Screening crystals of space group P2_1/c by formation energy

Target: formation energy of -0.5362 eV/atom, tolerance 0.0700 eV/atom, among 9 crystals of space group P2_1/c. Formation energy is computed per candidate, using MACE-MPA-0 in MACE.

Earlier calculations supply mean nearest-neighbour distance for all candidates, listed below.

| candidate | mean nearest-neighbour distance (Å) |
|---|---|
| Sr2TaInO6 | 2.1314 |
| SrSc2ZrO6 | 2.0353 |
| Ba2Bi2O5 | 2.2501 |
| Sr2Bi2O5 | 2.2119 |
| HfTaO4 | 2.0489 |
| SrMgO4 | 1.7572 |
| K2Zn2O3 | 2.1735 |
| Ca2Bi2O5 | 2.1749 |
| Hg3Cl2O2 | 2.3202 |

Earlier results for crystals of space group P2_1/c show that a larger mean nearest-neighbour distance mostly comes with a higher formation energy. This guides the choice of candidate. The first crystal calculated is SrMgO4, with a formation energy of -1.9015 eV/atom. Result too low. Next candidate SrSc2ZrO6, mean nearest-neighbour distance 2.0353 Å, larger than before. Result -3.3283 eV/atom. SrSc2ZrO6 goes the wrong way. Mean nearest-neighbour distance alone does not decide the outcome. Result too low. Next candidate Ba2Bi2O5, mean nearest-neighbour distance 2.2501 Å, larger than before. Result -2.0554 eV/atom. This lies below the target. A crystal with a larger mean nearest-neighbour distance is tried next: Hg3Cl2O2, at 2.3202 Å. The result is -0.5646 eV/atom. This crystal meets the target within tolerance. The search stops here.